Choosing the strain along [001] under uniaxial stress that gives Li2O (antifluorite) a wanted mean nearest-neighbour distance

We want the strain along [001] under uniaxial stress at which Li2O (antifluorite) has a mean nearest-neighbour distance of 2.000 Å, give or take 0.001 Å. To find it we run r2SCAN+D4 calculations with the unnamed code. We're limited here, because the only settings available for a run are 0, +1.5, +3 and +4.5 %.

First we try 0 %. That gives 1.975 Å. The value so far is too low, and since stretching a crystal usually moves its atoms apart, the next setting to try is +1.5 %, which gives 1.983 Å. Following a straight line through the last two results lands us near +4.7 %. Running at the closest setting, +4.5 %, we get 2.001 Å. That is within the tolerance of the target, so the search stops here.